Below, the strain along [001] under uniaxial stress is varied for BAs (zinc blende) until its band gap lies within 0.01 eV of 1.09 eV. The calculations were done in PySCF with PBE. All crystal structures were first relaxed with PBEsol, and the calculations were then done on those structures. Keep in mind that runs exist for 0, +0.8, +1.6 and +2.4 % only.

The first run, at +0.8 %, gives 1.16 eV.

That is too high, and one run alone does not show which way to go, so a second run is made at 0 %. It gives 1.23 eV.

The last two runs, joined by a straight line, point to about +1.60 %. The nearest available setting is +1.6 %. It gives 1.09 eV.

With this result the target of 1.09 eV is met, and the search ends.